Finding the thickness of a film with (10-10) faces that gives AlP (wurtzite) a target mean nearest-neighbour distance

At what thickness of a film with (10-10) faces does AlP (wurtzite) reach a mean nearest-neighbour distance of 2.336 Å, to within 0.002 Å? To find out, we run PBEsol calculations in GPAW 26.7.0 at several settings. The settings available for a run are 6.7, 10, 13.4 and 16.7 Å, and nothing in between.

Our first setting is 6.7 Å, which gives 2.307 Å. With the first run at the end of the range already too low, every remaining candidate lies on one side. The workflow picks 10 Å and obtains 2.325 Å. That moved in the right direction, though not far enough. The next run is at 16.7 Å, further on, and gives 2.342 Å. The results at 10 Å and 16.7 Å lie on either side of the target. A run at 13.4 Å, between them, gives 2.336 Å. The result falls within the tolerance, which completes the search.

Here is the full list of runs described above, from first to last.

| thickness (Å) | mean nearest-neighbour distance (Å) |
|---|---|
| 6.7 | 2.307 |
| 10 | 2.325 |
| 16.7 | 2.342 |
| 13.4 | 2.336 |